Here 11 crystals that contain tin are searched for a formation energy of -0.75 eV/atom, within 0.09 eV/atom, with one candidate at a time calculated by PBEsol in Quantum ESPRESSO.

The mean nearest-neighbour distance of each candidate is known from earlier calculations and is listed below.

<table>
<tr><th>candidate</th><th>structure</th><th>mean nearest-neighbour distance (Å)</th></tr>
<tr><td>Cu3Sn</td><td>P6_3/mmc</td><td>2.602</td></tr>
<tr><td>Cu2AuSn</td><td>Cmcm</td><td>2.683</td></tr>
<tr><td>RuSn2</td><td>I4/mcm</td><td>2.774</td></tr>
<tr><td>Sn2C</td><td>antifluorite</td><td>2.708</td></tr>
<tr><td>Ti4PdPt3Sn4</td><td>P-43m</td><td>2.645</td></tr>
<tr><td>Ba2TiSnO6</td><td>Pmm2</td><td>2.131</td></tr>
<tr><td>Ca2SiSnP4</td><td>I-4</td><td>2.420</td></tr>
<tr><td>Ti4AlSnC2</td><td>P-6m2</td><td>2.303</td></tr>
<tr><td>MgZn3SiSnO8</td><td>R3m</td><td>1.879</td></tr>
<tr><td>SnPb</td><td>R-3m</td><td>3.414</td></tr>
<tr><td>Ti3SnPb2O9</td><td>P4/mmm</td><td>2.116</td></tr>
</table>

Earlier results for crystals that contain tin show that those with a larger mean nearest-neighbour distance mostly have a higher formation energy, which guides the choice among these candidates. The first candidate is Ti3SnPb2O9, and its formation energy comes out as -2.36 eV/atom. The value falls short, so the choice falls on a larger mean nearest-neighbour distance: Ti4PdPt3Sn4 (2.645 Å) yields -0.80 eV/atom. Since this is within the tolerance of the target value, this crystal is the one that was looked for, found after two runs.